## Searching crystals of space group R-3 for a wanted maximum lasting d-shell moment

Take 12 crystals of space group R-3. We look for a maximum lasting d-shell moment of 2.258 μB, with a tolerance of 0.200 μB. We calculate one crystal after another with PBEsol+DMFT in w2dynamics. The geometries were fixed in advance. They had been relaxed with HSE06. DMFT describes the paramagnet at 600 K.

Here is the maximum instantaneous d-shell moment of each candidate. We know these from earlier calculations.

| candidate | max. instantaneous moment of a d shell (μB) |
|---|---|
| MgTiO3 | 1.169 |
| La2MgMnO6 | 3.122 |
| LiVO3 | 1.458 |
| La2TiInO6 | 1.328 |
| MnSnO3 | 4.875 |
| ZrNiO3 | 1.917 |
| Ba2LaRuO6 | 2.700 |
| ZrCoO3 | 2.903 |
| MgNiO3 | 1.174 |
| La2MnCdO6 | 3.170 |
| CoSnO3 | 2.909 |
| La2InFeO6 | 4.717 |

We can lean on earlier results for crystals of space group R-3. In those, the maximum lasting d-shell moment is mostly larger where the maximum instantaneous d-shell moment is larger. So we pick candidates with that in mind.

The search begins with MnSnO3. Its maximum lasting d-shell moment is 4.861 μB. Above target. We go to CoSnO3, with its smaller maximum instantaneous d-shell moment of 2.909 μB, and get 2.888 μB. Use the last two results for a linear estimate. It gives a maximum instantaneous d-shell moment near 2.281 μB. The best match left is ZrNiO3, at 1.917 μB, which gives 1.882 μB. Fit a line through the two latest results. It suggests a maximum instantaneous d-shell moment of roughly 2.288 μB. Among the rest, Ba2LaRuO6 is closest with 2.700 μB. That gives 2.389 μB. This meets 2.258 μB within the tolerance. So the search has found its crystal.